Among 12 films that contain gallium, a crystal with an electron affinity of 4.57 eV within 0.04 eV is sought. The electron affinity is calculated for one candidate at a time, with AM05 in SIESTA. Before these calculations, the structures were relaxed with PBEsol.

Earlier calculations give the band gap of every candidate, as listed in the following table.

| candidate | crystal structure | film | band gap (eV) |
|---|---|---|---|
| GaInSb2(11-20) | P3m1 | 6.7 Å | 0.56 |
| GaInS3(010) | Cc | 10.0 Å | 0.61 |
| Ga3AlN4(11-20) | P3m1 | 7.9 Å | 2.04 |
| Ga3P2N(10-10) | – | 10 Å, N at the surface | 0.87 |
| GaIn2As3(100) | Imm2 | 8.4 Å | 1.13 |
| Ga2O3(0001) | R-3c | 9.0 Å | 2.93 |
| GaIn2Sb3(11-20) | P3m1 | 4.5 Å | 1.18 |
| InGaZnO4(11-20) | R3m | 8.3 Å | 1.52 |
| GaInSbAs(11-20) | P3m1 | 4.3 Å | 1.52 |
| Al2GaIn2As5(11-20) | R3m | 4.1 Å | 1.78 |
| AlGaInSb3(100) | Imm2 | 8.9 Å | 0.74 |
| AlGa2In2As5(11-20) | R3m | 6.2 Å | 0.37 |

The choice is guided by earlier results for films that contain gallium, in which a larger band gap mostly came with a smaller electron affinity. Calculation of the first candidate, Ga3AlN4(11-20), yields 3.61 eV. As the last value lies below the target, GaInSb2(11-20), with a smaller band gap of 0.56 eV, follows. It yields 4.19 eV. A smaller band gap is sought because the last value is too low. The candidate AlGa2In2As5(11-20) (0.37 eV) is taken and gives 4.57 eV. The target of 4.57 eV is met, so this is the crystal that was looked for.